Selection among crystals of three elements by mean nearest-neighbour distance

A crystal is sought among 14 crystals of three elements whose mean nearest-neighbour distance lies within 0.030 Å of 2.086 Å. The candidates are calculated in turn with PET-OMat-S, run in UPET.

The search is guided by the mean atomic mass, which is known for all candidates:

```
candidate  structure  mean atomic mass (u)
NiIrSi         P-62m                  93.0
Si2GeSn        P-4m2                  61.9
Pb2SeS          P2/m                 131.4
In2Ge2O7        C2/m                  44.3
VNi2Sn       Heusler                  71.8
ZrCo2Si6       P-3m1                  42.0
TiVN2         P4/mmm                  31.7
Si6Ge7Sn          C2                  56.8
AlNiCu          I4mm                  49.7
Na2PdO6          R-3                  27.6
AuIrS2          R-3m                 113.3
Pt2WMo5        P-4m2                 131.7
TiTaIr2       P4/mmm                 153.3
TiSi5C6         P31m                  21.7
```

For crystals of three elements, earlier results indicate that a higher mean atomic mass mostly goes with a larger mean nearest-neighbour distance. The search uses this relation.

The search begins with NiIrSi, and the result is 2.325 Å. The result is above the target. The next candidate should have a lower mean atomic mass, and Si2GeSn (mean atomic mass 61.9 u) gives 2.498 Å. The result for Si2GeSn does not follow the rule of thumb, since it is further from the target. The mean atomic mass is only part of the picture, and the search goes on. Since the value exceeds the target, we turn to a crystal with a lower mean atomic mass, TiSi5C6 (21.7 u). Its result is 1.901 Å. Joining the last two results by a straight line gives a mean atomic mass of about 34.2 u for the target. Among those left, TiVN2 is closest, at 31.7 u, and it gives 2.095 Å. Its result lies within the tolerance, so this is the crystal that was looked for.